## Selecting a crystal by minimum optical phonon frequency among crystals that contain indium

The aim is to find, among 13 crystals that contain indium, one with a minimum optical phonon frequency of 99.30 cm⁻¹, within 3.00 cm⁻¹. Candidates are calculated one at a time with PET-OMat-S in UPET. Each candidate's bulk modulus, known from earlier calculations, is given in the following table.

\begin{tabular}{lr}
\hline
candidate & bulk modulus (GPa) \\
\hline
Li2InBS4 (I-4) & 47.7 \\
InCo2Cu (P3m1) & 116.1 \\
InCuAgPd (P3m1) & 91.1 \\
Y2ScInN4 (P2/m) & 165.1 \\
Y2ScInN4 (R3m) & 161.9 \\
Al2In3Sb2As3 (R3m) & 46.9 \\
ScAl2In2N5 (R3m) & 144.4 \\
LaInRh2Bi (I4mm) & 79.4 \\
InNi2Sb (Immm) & 104.2 \\
Ga3In2Sb5 (R3m) & 39.8 \\
Sc5AlInN7 (Cm) & 190.3 \\
AlInSbN (R3m) & 62.5 \\
GaIn2Sb2As (I-4m2) & 41.9 \\
\hline
\end{tabular}

The choice is guided by earlier results for crystals that contain indium: those with a higher bulk modulus mostly have a higher minimum optical phonon frequency.

First, Sc5AlInN7 is calculated, giving 126.95 cm⁻¹. ScAl2In2N5 follows, as its bulk modulus of 144.4 GPa is lower and the last result was too high. The result is 59.02 cm⁻¹. A straight line through the last two results puts the target at a bulk modulus of about 171.6 GPa. Of those left, Y2ScInN4 (P2/m) comes nearest (165.1 GPa), and it gives 98.57 cm⁻¹. The search is complete, since this crystal's result is within the tolerance.